The question is at which thickness of a film with (10-11) faces the density of states near the Fermi level of NaIn2 (P6/mmm) reaches 0.469 states/eV per atom, within 0.009 states/eV per atom. Calculations with PBE in VASP answer it. Calculations are available only at 5.5, 8.3, 11.1 and 13.8 Å.

The search starts at 8.3 Å. The result is 0.508 states/eV per atom. The first value lies above the target. One run cannot tell which way to move. A second run at 13.8 Å gives 0.453 states/eV per atom. The target lies between the results at 8.3 Å and 13.8 Å. The next run is therefore at 11.1 Å, which lies between them. It gives 0.475 states/eV per atom. This is within the tolerance of the target. The search stops here.